## Biaxial strain in the (110) plane and the volume per atom of HfIn3N4 (Pm-3m)

The target was a volume per atom of 12.727 Å³, within 0.020 Å³, for HfIn3N4 (Pm-3m), to be reached by choosing the biaxial strain in the (110) plane. The calculations were done with SCAN+rVV10 in VASP 6.6.1. The calculations could be set up only at the following settings: -0.8, 0, +0.8 and +1.6 %.

The first calculation was done at +1.6 % and gave 12.779 Å³. The value so far was too high. Since stretching a crystal usually gives it more volume, the next run used +0.8 %, which gave 12.684 Å³. No setting met the target. The target of 12.727 Å³ lay between the results for the neighbouring settings +0.8 % and +1.6 %, but neither result was within the tolerance. The closest was +0.8 %, with 12.684 Å³. A straight line between the two results reaches the target at about +1.16 %.